Value of biaxial strain in the (0001) plane giving a required volume per atom for In2AsP (P3m1)

Sought: the biaxial strain in the (0001) plane at which In2AsP (P3m1) has a volume per atom of 26.590 Å³, within 0.080 Å³. Calculated with PBEsol in VASP 6.6.1. Calculations can be run at -1, 0, +1 and +2 % only.

A first run at +1 % yields 27.159 Å³. The value so far is too high. Since stretching a crystal usually gives it more volume, the next run uses 0 %, which gives 26.769 Å³. The step moved toward the target but fell short. At -1 % the result is 26.384 Å³. No available setting gives 26.590 Å³ within the tolerance. It falls between the results for -1 % and 0 %, and the closer of these is 0 %, with 26.769 Å³. Linear interpolation suggests about -0.5 %.